Search among 14 crystals that contain zinc for a Young's modulus of 93.6 GPa, within 5.0 GPa. Each candidate is calculated separately with PBEsol, using the unnamed plane-wave code. Previous calculations provide the mean nearest-neighbour distance of all candidates. They are collected in the following table.

| candidate | structure | mean nearest-neighbour distance (Å) |
|---|---|---|
| Mg3ZnO4 | Cmmm | 2.1027 |
| MgZnCd2Te4 | I-4 | 2.6983 |
| ZnCu2GeSe4 | I-4 | 2.3864 |
| Mn3ZnGe2 | P6/mmm | 2.4585 |
| Na2Zn | I4/mcm | 2.9325 |
| ZnAg | CsCl type | 2.6986 |
| Zn2CdSe3 | P6_3mc | 2.4704 |
| BaZnPdSb2 | P4/nmm | 2.8841 |
| ZnAlPSe | R3m | 2.3641 |
| ZnHg3Te2S2 | Cm | 2.5275 |
| MgZnHgTe3 | P3m1 | 2.7089 |
| Zn3CdSn2O8 | Pm | 1.9922 |
| ZnCdO2 | R-3m | 2.2002 |
| Zn6Se5S | C2/m | 2.5673 |

Within crystals that contain zinc, earlier results show that candidates with a larger mean nearest-neighbour distance mostly have a lower Young's modulus. The next candidate is chosen accordingly.

Zn2CdSe3 is calculated first and gives 58.8 GPa. Too low. Next is a crystal with a smaller mean nearest-neighbour distance, namely ZnAlPSe (2.3641 Å), which gives 96.3 GPa. This is the crystal that was looked for. The search took two runs.